Finding a crystal with a chosen maximum zone-centre phonon frequency without LO shift among crystals of two elements

We look for a crystal with a maximum zone-centre phonon frequency without LO shift of 1035 cm⁻¹, give or take 40 cm⁻¹, among 13 crystals of two elements. The calculations use r2SCAN+D3(BJ)-ATM in the unnamed plane-wave code and are done for one candidate at a time. For each candidate, the mean nearest-neighbour distance is available from earlier calculations, as listed here.

```
candidate    structure  mean nearest-neighbour distance (Å)
TiN          rock salt                               2.1113
ZnO          rock salt                               2.1288
V2O5              Pmmn                               1.6857
GeO2            rutile                               1.8752
ZnS        zinc blende                               2.3250
BAs        zinc blende                               2.0650
HfO2            P2_1/c                               2.0720
HfSe2           P2_1/c                               2.6599
BN            wurtzite                               1.5584
TiO2             Fd-3m                               1.8050
MgS           wurtzite                               2.4397
C5Br4           P2_1/c                               1.6107
MgSe         rock salt                               2.7222
```

For crystals of two elements, earlier results suggest that the maximum zone-centre phonon frequency without LO shift tends to be lower when the mean nearest-neighbour distance is larger. We let this guide the search.

We start with HfSe2. The calculation gives 247 cm⁻¹.

We are below the target, so we move to GeO2, with a smaller mean nearest-neighbour distance of 1.8752 Å. Its result is 861 cm⁻¹.

Drawing a straight line through the last two points, we expect the target near a mean nearest-neighbour distance of 1.6528 Å. The closest remaining candidate is V2O5, at 1.6857 Å, which yields 1048 cm⁻¹.

This crystal meets the requirement, and we stop here after three runs.